### Strain along [0001] under uniaxial stress needed for a chosen band gap in AlGaO3 (R3c)

I look for the strain along [0001] under uniaxial stress that gives AlGaO3 (R3c) a band gap of 6.280 eV, within 0.007 eV. Method: PBE0@PBE, run in GPAW. All structures had been relaxed with PBEsol first. I have no settings other than 0, +0.8, +1.6 and +2.4 % to work with.

I begin with 0 % and get 6.422 eV. I started at one end of the available settings and the value was too high. Every remaining setting lies on one side. With +0.8 % the value is 6.382 eV.

From a straight line through the last two runs: about +2.84 %. Next run at +2.4 %, the closest I can use. Result: 6.277 eV. This result is within the tolerance, so no further runs are needed.